## Finding the thickness of a film with (111) faces at which SrF2 (fluorite) reaches a set minimum direct gap

For SrF2 (fluorite), find the thickness of a film with (111) faces at which the minimum direct gap comes to 6.580 eV within 0.005 eV. Each run is a calculation with PBEsol in VASP. At settings other than 6.6, 10, 13.3 and 16.6 Å, no runs are possible.

At 13.3 Å, the first run gives 6.565 eV. One run cannot tell which way raises the value, so the next is at 6.6 Å. It gives 6.486 eV. Wrong direction: the value moved away from the target, so 16.6 Å is tried on the other side and gives 6.582 eV. Here the result meets the target of 6.580 eV within the tolerance, and the search is finished.